Using LDA in the unnamed code, the formation energy was calculated for one candidate at a time, to find which of 12 crystals that contain titanium reaches -2.0340 eV/atom, within 0.1000 eV/atom.

Earlier calculations give the following values of mean nearest-neighbour distance for the candidates.

```
candidate                  mean nearest-neighbour distance (Å)
BaTiO3 (cubic perovskite)                               2.1302
HfTiN2 (P4/mmm)                                         2.1677
HfTi2Pb3O9 (Cm)                                         2.0050
Ti2VCu3 (P3m1)                                          2.5531
ZrTi2Pb3O9 (Cm)                                         2.0018
Cs2TiIBrCl4 (I4mm)                                      2.6553
CsTiSeS (Pmm2)                                          2.5703
Ti3V3C4 (P3m1)                                          2.0189
SrCaTi4Sn2O12 (I4/mmm)                                  2.0597
ZrTiSiN (R3m)                                           2.2555
SrCaTiSnO6 (Pmm2)                                       2.0231
Ti2TaNi6Pt3 (Pmm2)                                      2.5488
```

Among crystals that contain titanium, a larger mean nearest-neighbour distance has mostly gone with a higher formation energy in earlier results, and the search uses this.

A first calculation for HfTi2Pb3O9 yields a formation energy of -2.6844 eV/atom. The value falls short, which points to a crystal with a larger mean nearest-neighbour distance. Next is HfTiN2 (2.1677 Å), giving -2.0908 eV/atom. This crystal meets the target of -2.0340 eV/atom and is the one we wanted. The search took two runs.